### Screening of crystals of space group Cm for a specified mean nearest-neighbour distance

We require a crystal, from 15 crystals of space group Cm, whose mean nearest-neighbour distance is 2.290 Å (tolerance 0.030 Å). Each candidate is calculated in turn with the unnamed plane-wave code at the PBE level. Each candidate's mean atomic mass is known in advance, as shown here.

```
candidate     mean atomic mass (u)
AlIn2BN4                        40
HfTiGe2O8                       42
TaNb3W4Mo4                     132
In8PN7                          65
ScGaO3                          33
Si7Ge4Sn                        50
Ti2Nb3MoN6                      46
Ga3InAsPN2                      57
Zr2Hf4C3N3                      81
Sc2Al2GaInN6                    34
Al3Ga3As4P2                     54
Na2Au2GePb                     120
Zn2Cd3Se2S3                     72
TiSiC2                          25
NiSnBi2O6                       69
```

Among crystals of space group Cm, a higher mean atomic mass has generally gone with a larger mean nearest-neighbour distance in earlier results, and the search is steered accordingly.

The first calculation, for Ti2Nb3MoN6, yields 2.123 Å.

The value falls short of the target. We therefore moved to In8PN7, whose mean atomic mass is higher at 65 u, and obtained 2.206 Å.

The last two results, joined by a straight line, point to a mean atomic mass of about 84 u. Zr2Hf4C3N3, with 81 u, is the closest remaining candidate and gives 2.278 Å.

The result lies within tolerance of the target of 2.290 Å, so the search closes with this crystal.